### Tuning the mean nearest-neighbour distance of AlN (wurtzite) by adjusting the thickness of a film with (10-10) faces

The target is a mean nearest-neighbour distance of 1.818 Å for AlN (wurtzite), to within 0.002 Å. Runs with r2SCAN in VASP at different values of the thickness of a film with (10-10) faces are used to locate it. We were able to run the calculations at 8.1, 10.8, 13.5 and 16.2 Å, and at no other settings.

Starting at 10.8 Å, we obtain 1.834 Å. Because the value lies above the target and the direction is not yet known, we add a run at 13.5 Å. It yields 1.845 Å.

The result went in the wrong direction, so we try 8.1 Å on the opposite side, which yields 1.817 Å. The result is close enough to the target of 1.818 Å, and the search stops after three runs.